# Matching a set Young's modulus within crystals of three elements

The search covers 11 crystals of three elements and seeks a Young's modulus of 82.77 GPa, within 8.00 GPa, using SevenNet-0 in SevenNet for one candidate after another.

Earlier calculations give the mean nearest-neighbour distance of each candidate, as the following table lists.

| candidate | mean nearest-neighbour distance (Å) |
|---|---|
| TaNbC2 (C2/m) | 2.23 |
| Zr3HfSi4 (Pm) | 2.60 |
| CsSb2Se6 (Fd-3m) | 2.81 |
| GaIn3Sb4 (P-43m) | 2.78 |
| Ni2SiGe (Pmn2_1) | 2.34 |
| SrMgO4 (P2_1/c) | 1.76 |
| Al3CuAg (P3m1) | 2.54 |
| HfTiSi4 (P2/c) | 2.58 |
| TaCo2Ir (P4/mmm) | 2.63 |
| TaFe8W3 (P3m1) | 2.46 |
| Zr6Ga2Pt (P-62m) | 2.83 |

In earlier results for crystals of three elements, the Young's modulus is mostly lower when the mean nearest-neighbour distance is larger. The candidates are chosen with this in mind. A calculation for Al3CuAg, the first candidate, gives a Young's modulus of 23.72 GPa. That is too low, so the next candidate has a smaller mean nearest-neighbour distance: Ni2SiGe, with a mean nearest-neighbour distance of 2.34 Å. It gives 87.50 GPa. The crystal therefore fits the target, which ends the search.